# Biaxial strain in the (100) plane as a means of setting the density of HfTi3VN5 (Cm)

Using VASP at the r2SCAN level, we search for the biaxial strain in the (100) plane at which HfTi3VN5 (Cm) attains a density of 7.42 g/cm³, to within 0.02 g/cm³. The search is restricted to the discrete settings -1, 0, +1 and +2 %.

The search begins at 0 %, where the value is 7.48 g/cm³. The result to date is too high. It is established that stretching a crystal usually lowers its density, so the search continues with +2 %, for which a value of 7.28 g/cm³ is obtained. A linear estimate from the two latest runs gives approximately +0.6 %. Running at the nearest available setting, +1 %, yields 7.38 g/cm³. No admissible setting is found: 0 % and +1 % are neighbouring settings whose results bracket 7.42 g/cm³, but neither lies within the tolerance. The nearest result, 7.38 g/cm³, is obtained with +1 %, and a straight line between the two results reaches the target at about +0.6 %.

The runs described above are listed below in the order in which they were carried out.

```
strain (%)  density (g/cm³)
0                      7.48
2                      7.28
1                      7.38
```